We search 11 crystals that contain silicon for a crystal whose band gap is 2.644 eV to within 0.100 eV. Each candidate is calculated separately with PBE+D3(BJ), using CP2K.

Earlier calculations provide the mean nearest-neighbour distance of all candidates, listed here.

| candidate | structure | mean nearest-neighbour distance (Å) |
|---|---|---|
| Si3Ge2SnN8 | Pm | 1.7808 |
| SiGe3O8 | Immm | 1.8431 |
| SnSiO4 | C2 | 1.7721 |
| Si4GeC3 | P-43m | 1.9889 |
| SiGeO4 | C2 | 1.6861 |
| SiGeSn2O8 | Cmm2 | 1.8865 |
| BaAlSi | P-6m2 | 2.8325 |
| SiPbN2 | R3m | 1.8858 |
| CdCu2SiSe4 | I-4 | 2.3887 |
| Ag2HgSi | F-43m | 2.8622 |
| Si5SnC6 | P31m | 1.9020 |

The choice is guided by earlier results for crystals that contain silicon, in which a larger mean nearest-neighbour distance mostly goes with a smaller band gap. Starting with Si4GeC3, we obtain 0.000 eV. Because the last result is too low, the next choice is SiGeO4, a crystal with a smaller mean nearest-neighbour distance (1.6861 Å). It gives 4.066 eV. A linear estimate from the last two results places the target near a mean nearest-neighbour distance of 1.7920 Å. The nearest remaining candidate is Si3Ge2SnN8 (1.7808 Å), which yields 2.627 eV. That is within the tolerance, so the search ends with this crystal.